To find which of 14 crystals of 5 elements reaches a longitudinal speed of sound of 3.17 km/s (within 0.10 km/s), I calculated candidates one after the other using PET-OMAD-S in UPET 0.3.1.

Below is the mean atomic mass of each candidate, which was known beforehand.

```
candidate,mean atomic mass (u)
Mg2Cd2HgSe4S (Pm),82
MgZnSi2Sb2As2 (C2),67
Mg2ZnCdHg2Te6 (Pmn2_1),116
Zn4Cd6TeSe3S6 (P1),75
Mg2WMoH4O10 (P1),27
Mg2Hg2Te2SeS (Pmm2),102
Li4Cd2GeSnS8 (Pm),44
HfSi3GeSnN8 (Pm),40
Zr3Hf3SiC2N3 (Cm),75
AlIn2BSb2As2 (Amm2),83
Mg4ZnHgSe2S4 (Cm),54
Li2In4Bi2Se3S (C2),97
ZrHfTi2Nb2N6 (P3m1),53
Zn3Hg3TeSe2S3 (P31m),98
```

To choose, I relied on what earlier results show for crystals of 5 elements: where the mean atomic mass is higher, the longitudinal speed of sound is mostly lower. The first candidate was AlIn2BSb2As2, and its longitudinal speed of sound came out as 4.19 km/s. Too high, so I picked Mg2Hg2Te2SeS, whose mean atomic mass of 102 u is higher. Its result was 3.19 km/s. Since this is within the tolerance, this crystal is the answer, found after two runs.